Selecting from crystals of three elements by their maximum zone-centre phonon frequencies without LO shift

Among 10 crystals of three elements, we look for one whose maximum zone-centre phonon frequency without LO shift comes to 1146.48 cm⁻¹, allowing 30.00 cm⁻¹. The maximum zone-centre phonon frequency without LO shift is obtained with PET-OMat-S in UPET, candidate by candidate.

The table that follows lists the bulk modulus of each candidate, taken from earlier calculations.

```
candidate,structure,bulk modulus (GPa)
CoIrRu,I4mm,246.63
GeSnC14,P-42m,285.43
Co2NiIr,P4/mmm,154.49
Y4InN5,R-3m,153.83
La2ZnAg,P4/mmm,45.28
WMoSi4,Cmmm,208.76
ScGa2N3,P3m1,148.85
InCuAu2,P4/mmm,103.84
Co2NiPt,C2/m,187.31
TaSiC2,Pm,195.43
```

Earlier results for crystals of three elements show that those with a higher bulk modulus mostly have a higher maximum zone-centre phonon frequency without LO shift. This trend guides the choice of candidates.

Calculated first, Co2NiIr has a maximum zone-centre phonon frequency without LO shift of 235.98 cm⁻¹. The result lies below the target. The next candidate therefore has a higher bulk modulus, namely GeSnC14 at 285.43 GPa, and gives 1163.46 cm⁻¹. Since this falls within the tolerance, the search is complete and this crystal is the answer.